Finding the biaxial strain in the (0001) plane that gives Al2GaInO6 (R3) the wanted mean nearest-neighbour distance

The target is a mean nearest-neighbour distance of 1.936 Å for Al2GaInO6 (R3), within 0.001 Å, and the setting to be found is the biaxial strain in the (0001) plane. All runs use SevenNet-l3i5+D3(BJ) in SevenNet 0.13.0. Calculations can be run only at the following settings: -1, 0, +1 and +2 %.

We start at 0 %, which gives 1.926 Å. The value so far is too low. Since stretching a crystal usually moves its atoms apart, the next run moves to +2 %, which gives 1.946 Å.

A straight line through the last two runs reaches the target at about +1.0 %. The nearest available setting is +1 %, which gives 1.936 Å. That result is close enough to 1.936 Å, and the search stops.